### Tuning the band gap of SnSe2 (single layer) by share of Se replaced by S

Using GPAW with PBE, we search for the share of Se replaced by S giving SnSe2 (single layer) a band gap of 0.93 eV, within 0.04 eV. Only the settings 0, 37.5, 62.5, 75 and 100 % are available for runs.

At 100 %, the first result is 1.58 eV. Since the opening run used a limiting setting and its value was too high, only one side is left to try. Running 75 % next gives 1.24 eV. Linearly, the last two runs point to about 52 %. Running at 62.5 %, the nearest available, yields 1.01 eV. Not far enough yet. The next run, at 37.5 %, yields 0.83 eV. Among the available settings, none meets 0.93 eV within the tolerance. The two neighbours 37.5 % and 62.5 % enclose it, with 62.5 % closest at 1.01 eV. Linear interpolation between their results gives about 51 %.